We sought the strain along [0001] under uniaxial stress at which the mean nearest-neighbour distance of Zr2Rh2BiSb (R3m) reaches 2.7441 Å, within 0.0008 Å, using MACE-MPA-0 calculations in MACE. Runs can be carried out only at 0, +0.5, +1 and +1.5 %, with no intermediate settings.

The first run, at 0 %, gives 2.7278 Å.
With the current value too low, the choice of the next setting follows from the fact that stretching a crystal usually moves its atoms apart. Accordingly, +0.5 % is calculated next and yields 2.7332 Å.
According to a linear estimate from the last two runs, the target is reached at about +1.51 %. At +1.5 %, the closest available setting, we find 2.7439 Å.
This value is within the tolerance, so the search ends after three runs.

The table below lists all of the runs described above, in the order in which they were carried out.

| strain (%) | mean nearest-neighbour distance (Å) |
|---|---|
| 0 | 2.7278 |
| 0.5 | 2.7332 |
| 1.5 | 2.7439 |